Which of 10 films that contain oxygen has a work function of 4.60 eV, within 0.10 eV? Calculations in Quantum ESPRESSO with PBEsol answer this, one candidate after another.

The following table lists the mean nearest-neighbour distance of the candidates. Each value is taken from earlier calculations.

<table>
<tr><th>candidate</th><th>crystal structure</th><th>film</th><th>mean nearest-neighbour distance (Å)</th></tr>
<tr><td>GeO2(001)</td><td>I4_1/amd</td><td>6.8 Å</td><td>1.89</td></tr>
<tr><td>LaO(110)</td><td>rock salt</td><td>5.4 Å</td><td>2.46</td></tr>
<tr><td>LiTiO2(001)</td><td>–</td><td>8 Å, Ti at the surface</td><td>2.00</td></tr>
<tr><td>CoPdO2(11-20)</td><td>R-3m</td><td>7.0 Å</td><td>1.88</td></tr>
<tr><td>TiVO4(100)</td><td>Pmn2_1</td><td>3.7 Å</td><td>1.77</td></tr>
<tr><td>TiTaO4(110)</td><td>I4_1md</td><td>4.7 Å</td><td>1.89</td></tr>
<tr><td>Nb4WO5(110)</td><td>–</td><td>10 Å, W at the surface</td><td>1.99</td></tr>
<tr><td>Sr2CrO4(001)</td><td>I4/mmm</td><td>12.6 Å</td><td>2.09</td></tr>
<tr><td>HfNbO4(100)</td><td>P-42_1m</td><td>4.8 Å</td><td>1.91</td></tr>
<tr><td>WO3(11-20)</td><td>P6/mmm</td><td>4.9 Å</td><td>1.82</td></tr>
</table>

We use a rule from earlier results for films that contain oxygen. In these crystals, the work function mostly falls as the mean nearest-neighbour distance rises. So a larger mean nearest-neighbour distance points to a smaller work function.

We start with LaO(110). The calculation gives 2.57 eV. This is below the target. A smaller mean nearest-neighbour distance should help. Sr2CrO4(001) has a mean nearest-neighbour distance of 2.09 Å, and its result is 2.54 eV. Against the rule of thumb, Sr2CrO4(001) moved the value away from the target. The mean nearest-neighbour distance is therefore not the only thing that matters. The search proceeds. Since the result is too low, the next candidate has a smaller mean nearest-neighbour distance. It is WO3(11-20), whose mean nearest-neighbour distance is 1.82 Å. The calculation gives 5.86 eV. A linear estimate suggests a mean nearest-neighbour distance of about 1.92 Å. No remaining candidate is closer to this than HfNbO4(100), at 1.91 Å. The calculation gives 3.82 eV. A linear estimate from the last two results points to a mean nearest-neighbour distance of about 1.88 Å. The closest remaining candidate is CoPdO2(11-20), with 1.88 Å. Its result is 4.68 eV. The result lies within the tolerance. So this is the crystal sought.